Among 11 crystals of four elements, one with an effective hole mass of 0.247 mₑ, within 0.050 mₑ, was sought. Candidates were calculated one after another with PBEsol, using GPAW 26.7.0. The band gap of each candidate, known from earlier calculations, was as follows.

| candidate | band gap (eV) |
|---|---|
| Cs2CdPbBr6 (Fm-3m) | 1.63 |
| CsRb3Ba4I12 (Pm) | 3.56 |
| Al6Sb3As2P (Pmm2) | 0.40 |
| LiTl2BiCl6 (P4/mmm) | 1.45 |
| Cs2LiInCl6 (R-3m) | 3.36 |
| CsSr2AsI2 (P-6m2) | 0.59 |
| BeAg2SiS4 (P1) | 1.59 |
| LaInTeSe (R3m) | 0.48 |
| NaMgCuTe2 (P-4m2) | 1.01 |
| ZnCdHg2S4 (P3m1) | 0.30 |
| SiGe5Sn3C9 (P31m) | 1.12 |

The search was guided by a trend seen earlier for crystals of four elements: where the band gap was larger, the effective hole mass was mostly larger as well.

The first candidate was Cs2LiInCl6, whose effective hole mass came out as 1.560 mₑ. A candidate with a smaller band gap was needed because the result was too high. ZnCdHg2S4, with 0.30 eV, gave 0.134 mₑ. From the last two results, a straight line gave a band gap of about 0.54 eV for the target. CsSr2AsI2, at 0.59 eV, was the nearest remaining crystal and gave 0.760 mₑ. A straight line through the last two results put the target at a band gap of about 0.35 eV. Of the remaining candidates, Al6Sb3As2P came nearest, at 0.40 eV, and it gave 0.287 mₑ. The crystal therefore met the requirement, and the search stopped here.